Which of 10 crystals that contain sulfur has a maximum atomic spin moment of 7.0 μB, within 0.2 μB? The maximum atomic spin moment is calculated for one candidate at a time, with PBE+U in VASP 6.6.1.

Earlier calculations provide the volume per atom of every candidate. The values are shown below.

| candidate | structure | volume per atom (Å³) |
|---|---|---|
| CoSO4F | C2/c | 12.4 |
| CrAgS2O8 | C2/m | 13.7 |
| EuHfSe2S | Pnma | 25.3 |
| Na2CoS2O6 | C2/m | 12.4 |
| MnS2O6 | P2_1/c | 15.0 |
| CsCrS2O8 | P321 | 16.9 |
| K2NiS2O6 | R-3m | 14.0 |
| NaMn2InS4 | I-42m | 25.1 |
| Eu2GeS4 | P2_1 | 25.7 |
| GdTlAg2S3 | Pnma | 23.6 |

In the earlier results for crystals that contain sulfur, the maximum atomic spin moment was mostly larger for crystals whose volume per atom is larger. This trend guided the order in which candidates were examined.

The calculation for the first candidate, CoSO4F, yields 3.1 μB. With the result too low, GdTlAg2S3 is taken next, as its volume per atom of 23.6 Å³ is larger. It gives 6.9 μB. The target of 7.0 μB is matched within the tolerance by this crystal, and the search was closed after two runs.